**Crystals of space group Cmm2 screened for Young's modulus**

Among 9 crystals of space group Cmm2, the target is a Young's modulus of 41 GPa to within 8 GPa. Calculations use PET-OMat-S in UPET and treat one candidate at a time.

Earlier calculations give the formation energy of each candidate, listed below.

| candidate | formation energy (eV/atom) |
|---|---|
| Ca3CdI2N2 | −0.843 |
| Co7Ru | 0.074 |
| Mg3Zn3Cd2Se8 | −0.883 |
| Ta2WMoSi8 | −0.397 |
| Mg3HgSe2S2 | −1.030 |
| Mg3Zn3Cd2Te8 | −0.616 |
| KEuZn5Pd5 | −0.474 |
| Mg3CdI2N2 | −0.531 |
| Mg3Zn3Cd2S8 | −0.991 |

For crystals of space group Cmm2, earlier results indicate that the Young's modulus is mostly higher where the formation energy is higher. The choice of candidates follows this trend.

For Ca3CdI2N2, the first candidate, the Young's modulus comes out at 20 GPa.

That is too low, so a crystal with a higher formation energy comes next: Mg3CdI2N2, with a formation energy of −0.531 eV/atom. It gives 50 GPa.

A straight line through the last two results puts the target at a formation energy of about −0.625 eV/atom. Of the remaining crystals, Mg3Zn3Cd2Te8 comes nearest (−0.616 eV/atom) and gives 40 GPa.

This crystal fits the requirement within the tolerance, which completes the search after three runs.